Finding the biaxial strain in the plane normal to [001] at which NaBr (rock salt) reaches a target band gap

Finding the biaxial strain in the plane normal to [001] at which the band gap of NaBr (rock salt) is 4.22 eV, within 0.02 eV, took several PBE calculations in the unnamed plane-wave code, which I describe below. Runs are possible only at -4.38, 0, +0.61, +2.76 and +4.73 %, so that is the set of settings to choose from.

The first setting was 0 %, with a result of 4.07 eV. It was too low, and without a second point I had no idea which way to go, so I ran +2.76 % as well, giving 3.94 eV. Drawing a straight line through the last two results puts the target at roughly -3.18 %. The closest setting I could use was -4.38 %, and there the result was 4.23 eV. Since this lies within the tolerance, the search was complete after three runs.